Question: at which pressure does the mean nearest-neighbour distance of MoSi7C8 (R3m) reach 1.8919 Å, within 0.0008 Å? Answered by calculations with PBE in VASP. Restriction: the setting is limited to 0, 2, 4 and 6 GPa.

At 0 GPa, the first run gives 1.9031 Å.

Result so far: too high. Known relation: pressure usually brings the atoms closer together. Next setting accordingly: 4 GPa. Value: 1.8916 Å. The target is 1.8919 Å, and this result is within the tolerance. Total: two runs.